Selecting from crystals that contain magnesium by product of resistivity and mean free path

Among 10 crystals that contain magnesium, we look for one whose product of resistivity and mean free path equals 11.8 ×10⁻¹⁶ Ω m² to within 0.6 ×10⁻¹⁶ Ω m². The product of resistivity and mean free path is calculated with r2SCAN in the unnamed plane-wave code, one candidate after another.

Before starting, we list the volume per atom of each candidate, which is known from earlier calculations.

```
candidate  structure  volume per atom (Å³)
MgPt2W        P4/mmm                  15.4
MgTaPt2       P4/mmm                  15.8
Mg2Ni3N         R-3m                  11.5
Y3MgO          Pm-3m                  22.6
MgCu2         P6/mmm                  14.0
MgPd       CsCl type                  15.7
MgNbPt2       P4/mmm                  15.8
La3MgO         Pm-3m                  26.9
MgRu         WC type                  15.1
BaMgAl3        I-4m2                  25.2
```

Since earlier results for crystals that contain magnesium mostly pair a larger volume per atom with a larger product of resistivity and mean free path, we can use the volume per atom to steer the search among these candidates. For the first candidate, MgRu, the product of resistivity and mean free path comes to 7.7 ×10⁻¹⁶ Ω m². Since the value is too low, the search turns to a larger volume per atom, choosing MgTaPt2 (15.8 Å³). It gives 12.0 ×10⁻¹⁶ Ω m². The result lies close enough to the target of 11.8 ×10⁻¹⁶ Ω m², and this crystal is therefore the one sought.